For Al4SbAs3 (Amm2) I looked for the share of As replaced by P that gives a band gap of 0.795 eV, accepting a deviation of up to 0.010 eV. The calculations were done with PBE in SIESTA. The settings open to me are 0, 33.3, 66.7 and 100 %. Nothing in between can be run.

The first run, at 100 %, gives 0.471 eV.

I began at one end of the available settings. The value was too low, so the only settings left to try were on one side, and I continued with 66.7 %. It gave 0.548 eV.

That step went the right way but not far enough, so I moved on to 33.3 %. It gives 0.759 eV.

The direction was right, but the step was too short. The next run is at 0 %, with 0.789 eV.

That is within tolerance, so I stopped there.

All runs from the steps above appear below in chronological order.

```
share replaced (%)  band gap (eV)
100                         0.471
66.7                        0.548
33.3                        0.759
0                           0.789
```